**Tuning the uniaxial stress of TaWMo (Fmm2) by strain along [100] under uniaxial stress**

The question was at which strain along [100] under uniaxial stress the uniaxial stress of TaWMo (Fmm2) reaches 8.6 GPa, within 1.0 GPa. We answered it with PBE calculations in SIESTA. Runs were only possible at -3, -1.5, +1.5 and +3 %.

A first run was made at +1.5 % and gave 4.8 GPa. Because more stretching needs more tensile stress and the last result was too low, the next setting followed directly: +3 %. Its run gave 9.0 GPa. This was close enough to 8.6 GPa, which ended the search after two runs.